### Finding the pressure for a target density in NbMoN2 (P-6m2)

The goal is a density of 8.836 g/cm³ for NbMoN2 (P-6m2), within 0.010 g/cm³. The setting varied is the pressure. Calculations use r2SCAN in VASP 6.6.1. The available settings are limited to 0, 2.5, 5, 7.5 and 10 GPa.

The first run is at 10 GPa. It gives 8.898 g/cm³. The value so far is too high. Since pressure raises the density, the next setting is taken from the side this points to. That setting is 5 GPa. It gives 8.777 g/cm³.

A straight line through the last two runs reaches the target at about 7.4 GPa. The nearest available setting is 7.5 GPa. The run at 7.5 GPa gives 8.838 g/cm³. The result matches the target of 8.836 g/cm³ within the tolerance. No further runs are needed.

The runs described above are listed below in chronological order.

| pressure (GPa) | density (g/cm³) |
|---|---|
| 10 | 8.898 |
| 5 | 8.777 |
| 7.5 | 8.838 |